Worked example: which thickness of a film with (0001) faces yields the wanted surface energy for MoPb2 (P6_222)

The task is to find the thickness of a film with (0001) faces that brings the surface energy of MoPb2 (P6_222) to 0.74 J/m², within 0.01 J/m². Each run is a calculation with PBEsol in Quantum ESPRESSO. Runs are possible only at the settings 7.6, 10.1, 12.6 and 15.1 Å.

A first calculation at 7.6 Å yields 0.90 J/m². The first setting lies at the end of the range. Its value is too high. So the search continues on the one side that is left, with 10.1 Å. This gives 0.80 J/m². The value moved toward the target without reaching it. So we go further, to 12.6 Å. The result is 0.76 J/m². The direction is correct. The step was too small, so we try 15.1 Å. This gives 0.74 J/m². This lies within the tolerance, so we are done.

All runs from this exercise are collected in the following table. The order is the order of calculation.

| thickness (Å) | surface energy (J/m²) |
|---|---|
| 7.6 | 0.90 |
| 10.1 | 0.80 |
| 12.6 | 0.76 |
| 15.1 | 0.74 |